## Screening crystals of space group Imm2 for a chosen minimum direct gap

This search covers 10 crystals of space group Imm2. The target is a minimum direct gap of 0.442 eV, within 0.100 eV, and each candidate gets its own AM05 run in Quantum ESPRESSO. Geometries were taken from an earlier relaxation with r2SCAN. We already have the mean atomic mass for each crystal, listed below.

\begin{tabular}{lr}
\hline
candidate & mean atomic mass (u) \\
\hline
GaIn2SbP2 & 81 \\
CaGe6N8 & 39 \\
Si3Ge2O10 & 26 \\
BaSrZr2O6 & 50 \\
Zn3CdHgSe5 & 90 \\
Zn5TeSeS3 & 63 \\
Si3Sn2O10 & 32 \\
SrGe6N8 & 42 \\
P3N5 & 20 \\
BaGe6N8 & 46 \\
\hline
\end{tabular}

We use a trend from earlier results for crystals of space group Imm2: where the mean atomic mass is higher, the minimum direct gap is mostly smaller.

1. We start with Si3Ge2O10, which gives 4.733 eV.
2. The value is above the target. We move to a higher mean atomic mass and try Zn3CdHgSe5 (90 u), which gives 0.390 eV.

The result meets the target of 0.442 eV, so this is our crystal.